### SnS2 (CdI2 type): adjusting share of Sn replaced by Zr to reach a set lattice parameter c

This search aimed to find the share of Sn replaced by Zr that brings the lattice parameter c of SnS2 (CdI2 type) to 5.7854 Å, within 0.0040 Å. All runs used PBE+D3(BJ) in GPAW 26.7.0. Calculations could be set up at 0, 25, 50, 75 and 100 % and at no other settings.

At 50 %, the first calculation gave 5.7283 Å.

The value was below the target. Since the direction was not yet known, we tried 75 % next and got 5.7124 Å.

The step had gone in the wrong direction, so we tried 0 % on the other side. The result was 5.7875 Å.

It lay within the tolerance, and the search stopped there.

Interpolated between the runs, exactly 5.7854 Å would be reached at about 1.8 %.